GaCuO2 (R-3m): finding the pressure that gives the wanted change in volume per atom

We want the change in volume per atom of GaCuO2 (R-3m) to be -2.92 %, give or take 0.30 %. The setting we change is the pressure. Each run is a PBEsol calculation in VASP 6.6.1. Keep the available settings in mind. They are 5, 10, 15 and 20 GPa, and nothing in between.

The first run, at 15 GPa, gives -7.72 %.
Too low. We do not yet know which way the setting should move. A second run at 20 GPa gives -9.74 %.
From the last two runs, a linear estimate puts the target at about 3.1 GPa. We take 5 GPa, the closest available. It gives -2.92 %.
This is close enough to the target of -2.92 %, and we stop after three runs.